At which biaxial strain in the (001) plane does the volume per atom of In2PO5 (P-1) hit 12.805 Å³, within 0.010 Å³? We find out by running MACE-MPA-0+D3(BJ) calculations in MACE. The choice is restricted to the settings we can actually run, which are -1.5, -1, -0.5 and 0 %.

At -1 %, the first result is 12.651 Å³. So far the result is too low. We know that stretching a crystal usually gives it more volume, so that points to -0.5 % as the next setting. It gives 12.727 Å³. The straight line through the two most recent runs hits the target around +0.01 %. At 0 %, the nearest available setting, we get 12.804 Å³. Good enough: it is inside the tolerance band around 12.805 Å³, so no further runs are needed.